We have 13 crystals of three elements and want the one whose volume per atom is 31.472 Å³, within 0.600 Å³. Each candidate gets its own revPBE+D3(BJ) calculation in CP2K 2026.2, one after another.

Each candidate's mean atomic mass is already available, as listed here:

| candidate | structure | mean atomic mass (u) |
|---|---|---|
| SrSeO4 | F-43m | 38.4 |
| InPbTe2 | P4/mmm | 144.3 |
| CuAuSn2 | P-3m1 | 124.5 |
| In2CS | R3m | 68.4 |
| GaInP2 | P-4m2 | 61.6 |
| In2AsP | P-4m2 | 83.9 |
| Si2GeN4 | Cc | 26.4 |
| SiGeO4 | P321 | 27.5 |
| InBiSe2 | R-3m | 120.4 |
| GeSn3O8 | C222 | 46.4 |
| GaCuS2 | I-42d | 49.3 |
| Zn3CdF8 | C2/m | 38.4 |
| Zn2As2O7 | C2/m | 35.7 |

What guides the choice is a trend in earlier results for crystals of three elements: where the mean atomic mass is higher, the volume per atom is mostly larger too.

We start with CuAuSn2, and its volume per atom comes out as 20.339 Å³. We're below the target, so we pick InPbTe2, whose mean atomic mass of 144.3 u is higher. That gives 31.342 Å³. So the search stops here, since this crystal is the one we were after, found after two runs.